Question: at which strain along [001] under uniaxial stress does the band gap of Ca2SnO4 (Pbam) reach 4.338 eV, within 0.008 eV? I answer it with HSE06@PBE calculations in GPAW 26.7.0. Structure relaxation was done earlier, with PBE. I can only run the calculations at -1.5, -1, -0.5 and 0 %.

The first setting I try is 0 %. Result: 4.275 eV. My first run was at one end of the range of settings, and its value came out too low. That leaves only settings on one side, so I ran −0.5 % next. It gives 4.317 eV. The step went the right way but fell short. At −1 %, further on, I get 4.358 eV. No setting reaches 4.338 eV within the tolerance. The neighbouring settings −1 % and −0.5 % give results on either side of it, but neither is close enough. The closest is −1 %, at 4.358 eV. A straight line between the two results reaches 4.338 eV at about −0.76 %.